The biaxial strain in the (111) plane required for a set density in V3Si (Pm-3n)

Exercise: at which biaxial strain in the (111) plane does the density of V3Si (Pm-3n) reach 5.988 g/cm³, within 0.005 g/cm³? We answer this with PBEsol calculations in the unnamed code. Consider only -0.5, 0, +0.5 and +1 %, since runs at any other setting are not possible here.

Start with +0.5 %. The result is 5.952 g/cm³. The value so far is too low. Since stretching a crystal usually lowers its density, the next setting is -0.5 %. It gives 6.005 g/cm³.

A linear estimate based on the last two runs gives about -0.18 %. At 0 %, the nearest available setting, the result is 5.978 g/cm³. The search ends without a setting that meets the target 5.988 g/cm³. The results for the neighbouring settings -0.5 % and 0 % bracket it, yet both lie outside the tolerance. Setting 0 % comes closest, with 5.978 g/cm³. By linear interpolation, the target would be reached at about -0.19 %.